# Finding the biaxial strain in the (100) plane at which Sn2BiSb3Te8 (Cm) reaches a target volume per atom

We wanted to find the biaxial strain in the (100) plane at which the volume per atom of Sn2BiSb3Te8 (Cm) came to 33.398 Å³, within 0.040 Å³, and answered this with rev-vdW-DF2 calculations in VASP 6.6.1. Calculations were limited to the settings -1.5, -0.75, 0, +0.75 and +1.5 %.

We began at 0 % and obtained 32.995 Å³.

The result so far was too low. Since stretching a crystal usually gives it more volume, the next run used +0.75 %, which gave 33.210 Å³.

Treating the last two results as lying on a straight line gave an estimate of about +1.41 %, so the next run was made at +1.5 %, yielding 33.417 Å³.

This fell within the tolerance, so the search was complete after three runs.